## Locating a desired work function among films that contain aluminium

This search covered 12 films that contain aluminium and sought a work function of 4.44 eV, within 0.05 eV. Each candidate was calculated individually with PBE using VASP 6.6.1.

The mean nearest-neighbour distance of each candidate, known from earlier calculations, is listed below.

```
candidate        crystal structure                     film  mean nearest-neighbour distance (Å)
Al2NiCu2Ag(110)               P4mm                    4.3 Å                               2.5015
EuAl2Si2(11-20)              P-3m1                    4.2 Å                               2.5875
Al2FeNi3(110)                    –  12 Å, Fe at the surface                               2.4671
Al4GaN5(100)                  C2/m                   12.6 Å                               1.9395
AlNiCu(110)                   Imm2                   10.5 Å                               2.4695
Y2Al9In(0001)                    –    8 Å, Y at the surface                               2.8788
Al2CuRu(110)                  Cmme                    4.3 Å                               2.4986
Al4CuIr(100)                  I422                   12.1 Å                               2.5095
Al3Ag2Sn3(100)                   –  10 Å, Sn at the surface                               2.8428
LaAlGe(110)                 I4_1md                    6.2 Å                               2.6958
AlAg(001)                 I4_1/amd                    6.3 Å                               2.8571
AlInBi2(11-20)                R-3m                    6.4 Å                               2.9313
```

Candidates were chosen according to earlier findings for films that contain aluminium, in which a larger mean nearest-neighbour distance mostly accompanied a smaller work function.

For Y2Al9In(0001), calculated first, the work function came out as 3.50 eV. The result fell short of the target, so a candidate with a smaller mean nearest-neighbour distance was calculated next. For Al2FeNi3(110), with 2.4671 Å, the result was 4.68 eV. A linear estimate from the last two results indicated a mean nearest-neighbour distance of about 2.5508 Å. The nearest remaining candidate, EuAl2Si2(11-20) (2.5875 Å), yielded 3.78 eV. A straight line through the last two results placed the target at a mean nearest-neighbour distance of about 2.4992 Å. Of the remaining candidates, Al2CuRu(110) came closest, with 2.4986 Å, and gave 4.64 eV. A linear estimate based on the last two results gave a mean nearest-neighbour distance of about 2.5193 Å. The candidate Al4CuIr(100), with 2.5095 Å, was closest and resulted in 4.25 eV. This result was too low, so a crystal with a smaller mean nearest-neighbour distance was taken next: Al2NiCu2Ag(110), with 2.5015 Å, gave 4.63 eV. The search terminated after six runs without identifying the wanted crystal. Its mean nearest-neighbour distance was constrained by the results and the guiding rule to lie between 2.5015 Å and 2.5095 Å, yet the untried candidates all lay outside this range. The result closest to it was 4.63 eV, obtained for Al2NiCu2Ag(110).